We determine at what strain along the line at right angles to a shortest lattice vector under uniaxial stress the maximum atomic spin moment of VS2 (single layer) comes to 0.717 μB within a tolerance of 0.020 μB. The calculations are carried out with LDA in CP2K. The geometries entering the calculations had been obtained earlier by relaxation with PBEsol. Within the present set of calculations, the setting can take only the values -3, -1.5, 0, +1.5 and +3 %, and values in between are not accessible.

We begin at 0 %, where the calculation yields 0.573 μB. This value is too low, and since a single run does not show which way to go, a second run is made at -1.5 %. It gives 0.512 μB. The linear estimate from the last two runs places the target at roughly +3.5 %, so the next run is made at +3 %, the nearest setting available. It gives 0.729 μB. The run at +3 % gives 0.729 μB, which is within the tolerance, so the search is complete after three runs.